Using UPET with PET-OMAD-S+D3(BJ), we screen 10 crystals that contain phosphorus one by one for an estimated Vickers hardness of 3.67 GPa within 0.10 GPa.

Each candidate's bulk modulus, taken from earlier calculations, is listed in the table.

```json
[
  {"candidate": "Al8Sb6AsP", "structure": "Amm2", "bulk modulus (GPa)": 60},
  {"candidate": "Al5InP6", "structure": "P3m1", "bulk modulus (GPa)": 84},
  {"candidate": "BP", "structure": "zinc blende", "bulk modulus (GPa)": 166},
  {"candidate": "AlGaPN", "structure": "P3m1", "bulk modulus (GPa)": 120},
  {"candidate": "Ga2AsP", "structure": "P-4m2", "bulk modulus (GPa)": 75},
  {"candidate": "Al4AsP3", "structure": "P-43m", "bulk modulus (GPa)": 83},
  {"candidate": "Ga2AsP", "structure": "P3m1", "bulk modulus (GPa)": 78},
  {"candidate": "In6SbAs4P", "structure": "Pm", "bulk modulus (GPa)": 57},
  {"candidate": "AlGaInP3", "structure": "Cm", "bulk modulus (GPa)": 80},
  {"candidate": "Al4Ga2AsP5", "structure": "Cm", "bulk modulus (GPa)": 84}
]
```

For crystals that contain phosphorus, earlier results link a higher bulk modulus mostly to a higher estimated Vickers hardness. This guides the selection. The calculation begins with Al5InP6 and yields 5.98 GPa. Too high. A lower bulk modulus is needed, so Ga2AsP (P-4m2) (bulk modulus 75 GPa) is calculated, giving 6.00 GPa. Contrary to the rule of thumb, Ga2AsP (P-4m2) moved the result away from the target. The bulk modulus alone does not decide, and the search goes on. To lower the result, the next candidate has a lower bulk modulus: Al8Sb6AsP at 60 GPa, yielding 4.48 GPa. To lower the result, the next candidate has a lower bulk modulus: In6SbAs4P at 57 GPa, yielding 3.61 GPa. The target is reached by In6SbAs4P, at 3.61 GPa.